One at a time, candidates from 9 crystals of space group P3m1 that contain chlorine are calculated with MACE-MPA-0 in MACE 0.3.16 until one shows a lattice parameter c of 6.4530 Å, within 0.0100 Å.

The candidates and their known mean atomic masses are as follows.

| candidate | mean atomic mass (u) |
|---|---|
| Hg2AsCl | 127.89 |
| Cu2AsCl | 59.37 |
| CdHgAsCl | 105.84 |
| Mn2AsCl | 55.06 |
| Cd2AsCl | 83.80 |
| CdHgSbCl | 117.55 |
| LiCrAsCl | 42.33 |
| NaAuCl2 | 72.72 |
| NaCuCl2 | 39.36 |

The choice of candidates rests on earlier results for crystals of space group P3m1 that contain chlorine: in these, a higher mean atomic mass usually comes with a larger lattice parameter c.

First, CdHgSbCl is calculated. Its lattice parameter c comes out as 7.0475 Å. To bring the value down, a crystal with a lower mean atomic mass is needed. LiCrAsCl, with 42.33 u, gives 6.4574 Å. The result agrees with 6.4530 Å within the tolerance, which identifies this crystal as the one sought.